I used B1WC in VASP to find which of 11 crystals of three elements reaches a minimum direct gap of 0.7 eV. The tolerance was 0.1 eV, and each run covered one candidate.

The mean nearest-neighbour distance of every candidate is already known from earlier calculations. I have listed them below.

```
candidate	structure	mean nearest-neighbour distance (Å)
HgCdTe2	P3m1	2.8042
HgZnTe2	P3m1	2.6763
MgTiO3	R-3	1.8926
MgHfN2	R-3m	2.2012
AlCuS2	Pmn2_1	2.2115
MgZrN2	R-3m	2.2228
AlAgSe2	I-42d	2.4457
AlAgO2	R-3m	1.9523
HfZnN2	P3m1	2.0164
BaSnO3	cubic perovskite	2.2201
InCuSe2	I-42d	2.4546
```

Among crystals of three elements, a larger mean nearest-neighbour distance mostly goes with a smaller minimum direct gap. That is what earlier results show. It guided my choice here.

1. The search began with BaSnO3. That gives 3.0 eV.
2. The value is too high. Next came HgZnTe2, with a larger mean nearest-neighbour distance of 2.6763 Å. That gives 0.9 eV.
3. The last two results, on a straight line, reach the target at a mean nearest-neighbour distance near 2.7197 Å. Among the candidates left, HgCdTe2 is nearest with 2.8042 Å. It comes out at 0.7 eV.

So this is the crystal that meets 0.7 eV.